Selecting a crystal by its band gap from among crystals that contain lutetium

The task is to find, among 14 crystals that contain lutetium, a crystal with a band gap of 3.164 eV, within 0.200 eV. Candidates are calculated one after another with SCAN in VASP 6.6.1. The candidates and their known mean atomic mass are as follows.

```
candidate,structure,mean atomic mass (u)
LuAuSn,half-Heusler,163.5
KLuZr2O6,Pmm2,49.3
LuNbO4,P2_1,55.3
LaLuF6,P2/m,53.5
LuYAl2O6,R32,41.4
LuZn,CsCl type,120.2
LuIr2Si2,I4/mmm,123.1
LaLuAl2O6,P-3m1,46.4
CsLuCdS3,Cmcm,86.1
LuIr3B2,P6/mmm,128.9
LuYO3,P3m1,62.4
LuNbO4,Cmmm,55.3
LuScAl2S6,P2_1/c,46.6
LuTe,WC type,151.3
```

Among crystals that contain lutetium, a higher mean atomic mass has mostly been found together with a smaller band gap in earlier results. The search makes use of this. The calculation for LuIr3B2, the first candidate, yields 0.000 eV. The result falls short of the target. The next candidate therefore has a lower mean atomic mass: LuYO3 (62.4 u), which gives 4.726 eV. According to a straight line through the last two points, the target lies at a mean atomic mass of about 84.4 u. The remaining candidate closest to this is CsLuCdS3 (86.1 u), giving 3.176 eV. This agrees with the target of 3.164 eV within the tolerance, which identifies the crystal sought after three runs.